## Finding a target density among crystals of two elements

Which of 14 crystals of two elements has a density of 3.278 g/cm³, within 0.500 g/cm³? We calculate the density with PBEsol+D4 in GPAW 26.7.0, one candidate at a time.

We already know the mean atomic mass of every candidate, as the table shows.

| candidate | mean atomic mass (u) |
|---|---|
| WC (WC type) | 97.9 |
| TiAu (WC type) | 122.4 |
| MgSi (P4/mmm) | 26.2 |
| TiAl3 (Pmm2) | 32.2 |
| RbAu (CsCl type) | 141.2 |
| AgCl (rock salt) | 71.7 |
| ScAs (rock salt) | 59.9 |
| Mo3Si (Pm-3n) | 79.0 |
| ZrC (NiAs type) | 51.6 |
| MgO2 (R-3m) | 18.8 |
| ZrO2 (fluorite) | 41.1 |
| HfN (zinc blende) | 96.2 |
| TaW (Cmmm) | 182.4 |
| TaRu (CsCl type) | 141.0 |

The choice follows a trend seen in earlier results for crystals of two elements. Those with a higher mean atomic mass mostly have a higher density.

Our first choice, ZrO2, yields 6.410 g/cm³. That is too high, so we turn to a crystal with a lower mean atomic mass: MgSi, with 26.2 u. It gives 2.619 g/cm³. We fit a straight line to the last two results and read off a mean atomic mass of about 28.8 u. Next is TiAl3, whose mean atomic mass of 32.2 u is closest. It gives 3.428 g/cm³. So this is the crystal we want. The search takes three runs in total.